## Matching a target effective electron mass among crystals of three elements

We look for an effective electron mass of 0.598 mₑ, within 0.020 mₑ, among 11 crystals of three elements. Each candidate is calculated in turn with revTPSS in VASP. These values rest on structures relaxed earlier with PBE. The table below collects the band gap for every candidate, as found in earlier calculations.

\begin{tabular}{lr}
\hline
candidate & band gap (eV) \\
\hline
GaBP2 (R3m) & 0.4 \\
LaLuO3 (cubic perovskite) & 2.4 \\
SrTiO3 (P4mm) & 1.9 \\
Cs2TeSe2 (Cmc2\_1) & 0.9 \\
Cs4Te5Se (Cm) & 0.6 \\
NaYF4 (R-3m) & 7.1 \\
ZnCdTe2 (R3m) & 0.8 \\
B3SbP2 (Cc) & 0.8 \\
GePbCl4 (Pmn2\_1) & 3.0 \\
Al2AsP (R3m) & 1.4 \\
Rb4SeS4 (P-43m) & 1.5 \\
\hline
\end{tabular}

In previous results for crystals of three elements, the effective electron mass is mostly larger when the band gap is larger. That trend guides which candidate to try.

The search begins with GePbCl4, whose effective electron mass is 0.740 mₑ.

Since the value lies above the target, we take LaLuO3, whose band gap is smaller at 2.4 eV. Its result is 0.725 mₑ.

Above the target. Next is SrTiO3, with a band gap of 1.9 eV, which is smaller. The calculation gives 0.597 mₑ.

Since this lies within the tolerance, the search ends with this crystal.